The aim here is to find the biaxial strain in the (10-10) plane that gives NbMo3N4 (P-6m2) a strain normal to the plane of -1.32 % within 0.10 %. All calculations were done with PET-OMat-S in UPET 0.3.1. Only -2, -1, +1 and +2 % can be used as settings.

The first run, at -2 %, gives 1.53 %.

At this point the result was too high. It is known that a crystal that is stretched in a plane usually gets thinner across it, so the next run used +1 % and gave -0.69 %.

A straight line through the last two runs reaches the target at about +1.9 %. The nearest available setting is +2 %, which gives -1.36 %.

This falls within the tolerance, which ends the search after three runs.

The table below lists all runs described above, in the order in which I carried them out.

```
strain (%)  normal strain (%)
-2                       1.53
1                       -0.69
2                       -1.36
```